The question here is what share of Ge replaced by Si brings the density of AlMoGe (P3_212) to 5.781 g/cm³, to within 0.060 g/cm³. Calculations with PBE in CP2K answer it. For this check, the available settings are 0, 33.3, 66.7 and 100 %, so the answer has to come from one of those.

Run 1 at 66.7 % comes out at 6.252 g/cm³. Above target. To see which way to go, the next run is at 33.3 %, with 6.675 g/cm³. That step went the wrong way. Trying 100 % on the other side gives 5.812 g/cm³. This one is inside the tolerance, and the search ends with three runs.

For reference, these are all the runs from this search, in the order they were carried out.

```
share replaced (%)  density (g/cm³)
66.7                          6.252
33.3                          6.675
100                           5.812
```